The task here is to find, among 9 crystals of space group Imm2, a crystal whose volume per atom is 12.766 Å³ within 0.800 Å³. Each candidate is calculated in turn with PBEsol in the unnamed code. The mean atomic mass of each candidate is already known and is listed in the table below.

```
candidate    mean atomic mass (u)
Y2Sc2Ga3N7                   41.1
KYNiO3                       39.1
Si5Ge4C                      44.3
ZrV2CN2                      38.9
GeBi2Te2Se2                 129.1
Mn3FeNiPd3                   74.8
Al2In3P5                     55.3
ZrTiMoN3                     46.2
La3Sc                       115.4
```

For crystals of space group Imm2, earlier results indicate that the volume per atom is mostly larger where the mean atomic mass is higher. The choice of candidates follows this trend.

The first candidate is La3Sc. Its volume per atom is 31.637 Å³. Too high. Following the rule of thumb, we move to a lower mean atomic mass and calculate KYNiO3 (39.1 u), which gives 12.667 Å³. This value lies within the tolerance of the target, so this crystal is the one we were looking for.